**Looking through crystals of space group C2/m that contain oxygen for a given minimum direct gap**

Which of 11 crystals of space group C2/m that contain oxygen has a minimum direct gap of 2.6 eV, within 0.2 eV? We calculate the minimum direct gap for one candidate at a time with r2SCAN in GPAW. All structures used here had first been relaxed with PBE.

The table below lists the known mean atomic mass of each candidate.

```
candidate  mean atomic mass (u)
YAl3O6                       27
Sr2SnPbO6                    60
HfCdO3                       68
Ga2O3                        37
Sr2ZrSnO6                    48
GeSn3O8                      46
TlBiSeO                     127
CdSiO3                       38
MgH4Cl2O2                    15
InAu7O4                     130
Sr2HfSnO6                    57
```

Earlier results for crystals of space group C2/m that contain oxygen show that those with a higher mean atomic mass mostly have a smaller minimum direct gap, and we use this to guide the choice.

Starting with GeSn3O8, we get 1.3 eV. That is too low, so next comes a crystal with a lower mean atomic mass: YAl3O6, whose mean atomic mass is 27 u. It gives 5.2 eV. A straight line through the last two results puts the target at a mean atomic mass of about 40 u. Of the candidates left, CdSiO3 comes nearest (38 u), and it gives 2.7 eV. So CdSiO3 is the crystal we were looking for, with 2.7 eV, found after three runs.